Finding the strain along [100] under uniaxial stress at which ScAlIn4N6 (Cm) has a desired uniaxial stress

To establish the strain along [100] under uniaxial stress at which the uniaxial stress of ScAlIn4N6 (Cm) equaled 1.796 GPa to within 0.300 GPa, a series of PET-MAD-S 1.6 calculations was run in UPET 0.3.1. Only the settings -2, -1, +1 and +2 % were available for the calculations.

At +2 %, the initial run resulted in 3.386 GPa. Because more stretching needs more tensile stress and the last result was too high, the search proceeded to +1 %. This run gave 1.754 GPa. This value fell within the tolerance, so the search was concluded after two runs. Interpolation between the runs indicated that exactly 1.796 GPa would be reached at about +1.03 %.